For Te3SeO12 (P4/m), we search for the pressure that brings the lattice parameter a to 5.175 Å within 0.006 Å. Each run is a MACE-MPA-0 calculation in MACE. Keep in mind that calculations can be run only at 0, 2.5, 5 and 10 GPa, so the answer has to be one of these settings.

At 0 GPa, the first calculation gives 5.209 Å.
The result so far is too high, and pressure usually shortens the lattice parameters. On that basis the search continues with 2.5 GPa, which returns 5.177 Å.
This is within the tolerance, so the search ends here.